Among 12 crystals that contain bismuth, the aim was to find one whose minimum direct gap is 3.91 eV, give or take 0.10 eV. Each candidate was calculated in turn with r2SCAN+D4, using VASP. The candidates' formation energies, from calculations done earlier, are set out in this table:

| candidate | structure | formation energy (eV/atom) |
|---|---|---|
| Cs3BiBr6 | Fm-3m | -1.6985 |
| Bi2Sb2Te3Se3 | C2/m | -0.2756 |
| BiSbTe3 | R-3m | -0.2013 |
| Zn3Bi2S2Cl8 | C2/m | -1.0873 |
| Cd3Bi2S2Cl8 | C2/m | -1.0949 |
| BiSbTe3 | R3m | -0.1986 |
| BiS2 | C2/m | -0.4265 |
| Mg3Bi2S2Cl8 | C2/m | -1.4123 |
| InBiTe3 | R3m | -0.3202 |
| BiSbTe2S | R3m | -0.2119 |
| Bi2Te3 | R-3m | -0.2698 |
| BiSbTe3 | P2/m | -0.2031 |

Past results for crystals that contain bismuth show the formation energy and minimum direct gap moving in opposite directions for the most part, with a higher formation energy generally meaning a smaller minimum direct gap. That shaped the order of the search.

I started with BiS2, which came out at 1.58 eV. Since the result is below the target, I picked Cs3BiBr6, whose formation energy is lower, at -1.6985 eV/atom. It came out at 3.84 eV. This crystal fits the target, so no further candidates needed checking.